The question here is at which biaxial strain in the (001) plane the volume per atom of Sr2TiO4 (I4/mmm) reaches 12.94 Å³, within 0.03 Å³. We answer it with WC calculations in SIESTA 5.4.2. Only a fixed set of settings is available for runs, namely -3, -2, -1 and 0 %.

The first result, at 0 %, is 13.48 Å³. We know that stretching a crystal usually gives it more volume. With the current value too high, that points toward −2 %, which comes out at 13.11 Å³. A linear estimate from the last two runs gives about −2.9 %. The nearest setting we can use is −3 %, and it gives 12.93 Å³. The target of 12.94 Å³ is met within the tolerance, and the search ends here.